Which of the crystals of three elements had the wanted elastic constant C12

We looked among 9 crystals of three elements for one whose elastic constant C12 came to 54 GPa, within 3 GPa, calculating one candidate after another with SOGGA11 in VASP. Previous calculations supplied the starting point, namely the mean nearest-neighbour distance of each candidate, listed here.

```
candidate,mean nearest-neighbour distance (Å)
ScInN2 (P4/nmm),2.250
RuSbO3 (R3c),2.068
ZnSnAs2 (I-42d),2.512
Mg3BN3 (P4/mmm),1.758
Ba2AuP (Heusler),3.439
V2SnC (P6_3/mmc),2.292
Sr2AuP (Heusler),3.320
ZnGeAs2 (I-42d),2.444
Ca2AuP (Heusler),3.142
```

The choice of candidates drew on a pattern seen earlier in crystals of three elements: where the mean nearest-neighbour distance was larger, the elastic constant C12 was mostly lower.

Ca2AuP was calculated first. Its elastic constant C12 came to 15 GPa.

Since the value was below the target, ZnSnAs2 was tried next, with a smaller mean nearest-neighbour distance of 2.512 Å. The result was 52 GPa.

With that result, the search had found its crystal after two runs.